The aim is to find the thickness of a hydrogen-capped film with (11-20) faces at which Si2GeSn (R3m) has a minimum direct gap of 1.43 eV, to within 0.05 eV. Each run uses PBE in VASP. The geometries come from an earlier relaxation with PBEsol. The accessible settings are limited to 4.1, 6.1, 8.1 and 10.2 Å.

A first calculation at 4.1 Å yields 1.99 eV. A value too high at the extreme setting leaves settings on one side only. Of these, 6.1 Å comes next. Its result is 1.41 eV. This is within the tolerance, and the search ends.